The task was to identify which of 10 sheets that contain zinc has an in-plane Young's modulus of 61.13 N/m within 1.00 N/m. The in-plane Young's modulus was computed successively for individual candidates with PBEsol in GPAW. For each candidate, the mean nearest-neighbour distance is already available from earlier calculations and is given in the table below.

```
candidate  mean nearest-neighbour distance (Å)
MgZnCl4                                   2.46
Zn2PI                                     2.39
ZnAl2S4                                   2.26
ZnCdCl4                                   2.48
ZnCl2                                     2.45
ZnSnBr6                                   2.60
ZnCdI4                                    2.86
ZnCdBr4                                   2.64
CaZnBr4                                   2.67
CaZnCl4                                   2.50
```

Earlier results establish a tendency within sheets that contain zinc: those with a larger mean nearest-neighbour distance mostly have a lower in-plane Young's modulus. The candidates were chosen with this in mind.

1. We began with ZnCl2, for which the in-plane Young's modulus is 39.19 N/m.
2. With the value below the target, the search moved to ZnAl2S4, a crystal with a smaller mean nearest-neighbour distance (2.26 Å), which gives 116.46 N/m.
3. Linear estimation from the two most recent results points to a mean nearest-neighbour distance of about 2.40 Å. Among the remaining crystals, Zn2PI, with 2.39 Å, is closest and gave 61.27 N/m.

With the tolerance met, this crystal is identified as the one sought.